At what shear strain between [110] and [001] does the minimum direct gap of GaAs (zinc blende) come to 0.384 eV, within 0.004 eV? Calculations with PBEsol in Quantum ESPRESSO answer this. The available settings are limited to 0, +0.75, +1.5 and +2.25 %.

Our first try is at 0 %, which gives 0.415 eV. The value from the first run, made at one end of the range of settings, is too high. The remaining candidates all lie on one side of it. Taking +1.5 % next, we get 0.356 eV.

From a straight line through the previous two runs, the estimate is about +0.79 %. The next run is at +0.75 %, as near to it as we can get, giving 0.386 eV. That is within the tolerance, so the search ends here.